Target: a mean nearest-neighbour distance of 2.569 Å (within 0.001 Å) for Ge3SnSe3S (Pm). The strain along [001] under uniaxial stress is varied and each setting is calculated with rev-vdW-DF2 in VASP. Calculations are available only at -1.5, 0, +1.5 and +3 %.

The first run, at 0 %, gives 2.562 Å. The current result is too low, and stretching a crystal usually moves its atoms apart. The search therefore moves to +3 %. This gives 2.569 Å. The result lies within the tolerance, and the search stops here.